**Tuning the density of states near the Fermi level of GaCo (CsCl type) by thickness of a film with (110) faces**

We looked for the thickness of a film with (110) faces at which the density of states near the Fermi level of GaCo (CsCl type) comes to 0.59 states/eV per atom, allowing a tolerance of 0.02 states/eV per atom. Each run used PBE in CP2K. Bear in mind that we can only look at 6.1, 8.2, 10.2 and 12.2 Å, since those are the settings for which runs can be done here.

A first calculation at 8.2 Å yields 0.80 states/eV per atom. The value is above the target. With only one point the direction is not yet known, so we tried 6.1 Å next and got 0.98 states/eV per atom. The last step went the wrong way, so the next run is at 10.2 Å, on the other side. It gives 0.68 states/eV per atom. Still short of the target, though in the right direction. A run further along, at 12.2 Å, yields 0.60 states/eV per atom. That is close enough to the target of 0.59 states/eV per atom, and the search ends.

All runs mentioned so far are collected in the following table, in the order they were carried out.

| thickness (Å) | DOS within 0.2 eV of the Fermi level (states/eV per atom) |
|---|---|
| 8.2 | 0.80 |
| 6.1 | 0.98 |
| 10.2 | 0.68 |
| 12.2 | 0.60 |